At what biaxial strain in the (0001) plane does the volume per atom of Mg4SiGe (R-3m) come to 21.441 Å³ (within 0.040 Å³)? To find out, we ran PBE calculations in VASP. Only a fixed set of settings is available for runs, namely -0.8, 0, +0.8 and +1.6 %.

We start at 0 % and get 21.701 Å³.

We know that stretching a crystal usually gives it more volume. With the current value too high, that points toward -0.8 %, which comes out at 21.427 Å³. The target of 21.441 Å³ is met within the tolerance, and the search ends here.